This search covers 12 films with (110) faces. The target minimum direct gap is 1.20 eV, with a tolerance of 0.09 eV. One candidate at a time is calculated with PBEsol, using the unnamed code.

The table below gives the mean nearest-neighbour distance for each candidate. These values come from earlier calculations.

```
candidate      crystal structure    film  mean nearest-neighbour distance (Å)
PbSe(110)              rock salt  17.5 Å                               2.9089
AlP(110)             zinc blende  15.5 Å                               2.3493
Sr2MgSb2(110)             Cmc2_1   9.2 Å                               2.9537
GaAlSb2(110)               I-42d   8.7 Å                               2.6446
CdPb4Te5(110)               I4/m   7.1 Å                               2.9337
GaInP2(110)               Pmn2_1  10.7 Å                               2.4066
LaSO(110)                   Cmce  10.7 Å                               2.2113
CdSiP2(110)                I-42d   6.0 Å                               2.2800
LiF(110)               rock salt  21.3 Å                               1.9678
PaYO4(110)              I4_1/amd   5.7 Å                               2.1640
HfCu2Se3(110)               C2/m  11.2 Å                               2.3899
MgHgTe2(110)               I-42d   9.1 Å                               2.7534
```

For films with (110) faces, earlier results link mean nearest-neighbour distance and minimum direct gap. When the mean nearest-neighbour distance is larger, the minimum direct gap is mostly smaller. This guides the search. First, AlP(110) is calculated. Its minimum direct gap is 1.60 eV. Since the result is too high, the next candidate has a larger mean nearest-neighbour distance. It is GaInP2(110), whose mean nearest-neighbour distance is 2.4066 Å. The calculation gives 1.30 eV. The value lies above the target. So the next candidate should have a larger mean nearest-neighbour distance. We take GaAlSb2(110), whose mean nearest-neighbour distance is 2.6446 Å. The result is 1.09 eV. This search did not find a suitable crystal. For the target of 1.20 eV, the wanted mean nearest-neighbour distance should lie between 2.4066 Å and 2.6446 Å. This range follows from the results so far and from the rule used in the search. No candidate still to be tried falls in it. The closest result in three runs was 1.30 eV, found for GaInP2(110).